I tried to determine the thickness of a film with (110) faces at which AlP (zinc blende) reaches a surface energy of 0.997 J/m², allowing a deviation of 0.001 J/m². All runs were done with PBEsol in the unnamed plane-wave code. I could only run the calculations at 3.9, 7.7, 11.6 and 15.5 Å.

The first calculation was at 11.6 Å, and the result was 0.995 J/m².

Since the result was too low and a single run did not show the direction, I ran a second calculation at 3.9 Å, which gave 0.811 J/m².

I had moved in the wrong direction, so my next run was at 15.5 Å, on the other side. The result was 0.997 J/m².

That is close enough to the target of 0.997 J/m², and the search ended after three runs.

The table below lists all of my runs in the order I made them.

```
thickness (Å)	surface energy (J/m²)
11.6	0.995
3.9	0.811
15.5	0.997
```